**Screening tin-doped crystals for a required maximum gap near the Fermi level**

Target: a maximum gap near the Fermi level of 0.4 eV, within 0.1 eV. Candidates: 11 tin-doped crystals. Method: PBE in the unnamed plane-wave code, one crystal per run. For each candidate we already have the distance to the site's neighbours from previous calculations, as listed here:

```
candidate    crystal structure                             defect  mean distance to neighbours (Å)
MgGa2O4                   Imma         Sn-doped, cell of 56 atoms                            2.053
Al4SbAsP2                   Pm         Sn-doped, cell of 32 atoms                            2.621
In4SiGe3O14               R-3m         Sn-doped, cell of 44 atoms                            2.075
InAlN2                   I-42d         Sn-doped, cell of 32 atoms                            2.147
Na3SbSeS3                  R3m         Sn-doped, cell of 32 atoms                            2.453
VCu3S4                   P-43m         Sn-doped, cell of 32 atoms                            2.421
Al3In2As5                   C2         Sn-doped, cell of 30 atoms                            2.704
V2MoO8                       –  Sn-doped, sheet, cell of 33 atoms                            2.027
AlGa3P4                   Amm2         Sn-doped, cell of 32 atoms                            2.570
AlGaB4N6                    Cm         Sn-doped, cell of 72 atoms                            2.024
Ag3SbS3                    R3c         Sn-doped, cell of 42 atoms                            2.581
```

We rely on a trend seen earlier for tin-doped crystals: where the distance to the site's neighbours is larger, the maximum gap near the Fermi level is mostly smaller. This helps decide which candidate comes next. The first candidate is Sn-doped In4SiGe3O14, and its maximum gap near the Fermi level comes out at 1.0 eV. That is above the target, so the next candidate should have a larger distance to the site's neighbours: Sn-doped VCu3S4, whose distance to the site's neighbours is 2.421 Å. It gives 1.1 eV. The rule of thumb failed for Sn-doped VCu3S4, whose result moved away from the target. Distance to the site's neighbours is only part of the picture, and the search goes on. Since the value is too high, the next choice is Sn-doped Al3In2As5, whose distance to the site's neighbours of 2.704 Å is larger. It yields 0.5 eV. That result is within the tolerance, so this crystal is the one sought.